Finding the strain along [100] under uniaxial stress at which NaGaSi2O6 (C2/c) reaches a target volume per atom

At which strain along [100] under uniaxial stress does the volume per atom of NaGaSi2O6 (C2/c) reach 11.047 Å³, within 0.007 Å³? Calculations with PBE in Quantum ESPRESSO should answer this. Keep in mind that runs are restricted to 0, +0.75, +1.5 and +2.25 %.

A first run at +1.5 % comes out at 11.000 Å³.

So far the result is too low. We know that stretching a crystal usually gives it more volume. That points to +2.25 %, which gives 11.051 Å³.

Good enough. The search is finished.

By interpolation between the runs, the exact target of 11.047 Å³ would lie at about +2.191 %.